Finding a crystal with a given band gap among crystals that contain manganese

We have 11 crystals that contain manganese and want the one with a band gap of 1.019 eV, allowing 0.090 eV. The band gap is calculated with PBE in CP2K 2026.2 for one candidate at a time. The structures used here come from an earlier relaxation with r2SCAN. Each candidate comes with a known mean atomic mass, shown in this table.

| candidate | mean atomic mass (u) |
|---|---|
| MnSnO3 (R-3) | 44.33 |
| MnAl2O4 (spinel) | 24.70 |
| MnGeO3 (R-3) | 35.11 |
| MnCuO2 (P-1) | 37.62 |
| V2Mn2O7 (C2/m) | 29.43 |
| SrMnSbF (P4/nmm) | 70.83 |
| ZrMnO3 (R-3) | 38.83 |
| TiMnO3 (R-3) | 30.16 |
| Mn2Cd4Se3S3 (P3m1) | 74.38 |
| LaMnSbO (P4/nmm) | 82.90 |
| MnCO3 (R-3c) | 22.99 |

Earlier results for crystals that contain manganese show that those with a higher mean atomic mass mostly have a smaller band gap. We use this to guide the choice.

We start with MnCO3. Its band gap is 2.571 eV. We need a lower result, which points to a higher mean atomic mass. MnSnO3, with 44.33 u, gives 0.294 eV. The last two results, joined by a straight line, point to a mean atomic mass of about 37.54 u. Among those left, MnCuO2 is closest at 37.62 u. It gives 0.699 eV. Drawing a straight line through the last two points, we expect the target at a mean atomic mass of about 32.32 u. We pick TiMnO3, whose mean atomic mass of 30.16 u is nearest, and get 1.509 eV. From a linear estimate based on the last two runs, the target should lie at a mean atomic mass near 34.67 u. The closest candidate left is MnGeO3, with 35.11 u. Its result is 1.275 eV. The search ends here without a hit. The rule that guided it, combined with what we computed, points to a mean atomic mass somewhere from 35.11 u to 37.62 u. There is no untried candidate in that interval, so we stop. For the record, the closest result was the one for MnGeO3, at 1.275 eV.